Which of 10 crystals that contain rubidium has a maximum zone-centre phonon frequency without LO shift of 306 cm⁻¹, within 20 cm⁻¹? To find out, we calculate the maximum zone-centre phonon frequency without LO shift with r2SCAN in VASP for one candidate after another.

We already have the volume per atom of every candidate from earlier calculations. These values are:

| candidate | structure | volume per atom (Å³) |
|---|---|---|
| RbMg4As2P | P4/mmm | 25.36 |
| Rb2VF6 | Fm-3m | 17.01 |
| RbYS2 | R-3m | 27.40 |
| Rb2CaH4 | I4/mmm | 21.23 |
| RbPbBr3 | cubic perovskite | 41.42 |
| Rb2PtI6 | Fm-3m | 40.89 |
| Rb3TeF | Pm-3m | 33.75 |
| Rb2S | antifluorite | 39.15 |
| Rb2TeCl6 | Fm-3m | 30.20 |
| Rb2Se | antifluorite | 43.51 |

The choice is guided by what earlier results show for crystals that contain rubidium: where the volume per atom is larger, the maximum zone-centre phonon frequency without LO shift is mostly lower.

1. Starting with Rb2S, we obtain 148 cm⁻¹.
2. The value lies below the target. The next candidate, Rb3TeF, has a smaller volume per atom of 33.75 Å³ and yields 191 cm⁻¹.
3. A straight line through the two latest results meets the target at a volume per atom of about 19.31 Å³, so the next candidate is Rb2CaH4, at 21.23 Å³. It yields 1172 cm⁻¹.
4. The last two results, joined by a straight line, suggest a volume per atom of about 32.28 Å³. Among those left, Rb2TeCl6 (30.20 Å³) is closest. The result is 292 cm⁻¹.

The search therefore ends with this crystal.